Worked example: choosing from crystals of space group C2/m by density of states at the Fermi level

We are given 8 crystals of space group C2/m and wish to find one whose density of states at the Fermi level lies within 0.010 states/eV per atom of 0.421 states/eV per atom. The density of states at the Fermi level is computed for a single candidate at a time, with PBE+D3(BJ) in VASP.

The mean atomic mass of each candidate is already known and is given in the table below.

| candidate | mean atomic mass (u) |
|---|---|
| NbTe2 | 116 |
| Bi7Br3 | 170 |
| PtSnSe4 | 105 |
| PtSnTe4 | 137 |
| Ta2PdSe6 | 105 |
| In2Te3 | 122 |
| TiSeS | 53 |
| HfTeSe | 128 |

Among crystals of space group C2/m, a higher mean atomic mass has mostly gone with a higher density of states at the Fermi level in earlier results, and this guides which candidate to try. Take TiSeS first. Its calculated density of states at the Fermi level is 0.212 states/eV per atom. The result is below the target. The next candidate should have a higher mean atomic mass, and Ta2PdSe6, at 105 u, gives 0.189 states/eV per atom. Contrary to the rule of thumb, Ta2PdSe6 takes us further from the target. Clearly the mean atomic mass does not settle the matter alone, and we continue. Since the value is too low, we choose Bi7Br3, with a higher mean atomic mass of 170 u, and obtain 0.507 states/eV per atom. To bring the value down, we move to PtSnTe4, whose mean atomic mass of 137 u is lower. Its result is 0.423 states/eV per atom. This crystal is therefore the one we wanted, found after four runs.